## Finding the biaxial strain in the (0001) plane that gives MnFeCo4Ni2 (P3m1) a target strain normal to the plane

We search for the biaxial strain in the (0001) plane at which the strain normal to the plane of MnFeCo4Ni2 (P3m1) reaches -0.5 % within 0.1 %, computing each run with PBEsol in the unnamed code. We restrict the calculations to the settings -2, -1, +1 and +2 %, since the setup admits no others.

The first run, at -1 %, gives 0.6 %. The current value is too high. Since a crystal that is stretched in a plane usually gets thinner across it, the search moves to +1 %, which gives -0.5 %. The result meets the target of -0.5 % within the tolerance, so the search stops here.